We want an electron affinity of 4.80 eV for TiO2 (I4_1/amd), within 0.02 eV. The setting to change is the thickness of a film with (001) faces. All runs are PBE calculations in GPAW with local orbitals. Only a fixed set of settings can be used. These are 4.9, 7.3, 9.7 and 12.1 Å.

Our first calculation is at 9.7 Å. It yields 4.89 eV. We are above the target. To find the direction, we also run at 7.3 Å. This gives 4.81 eV. It is within the tolerance. So two runs were enough to reach the target.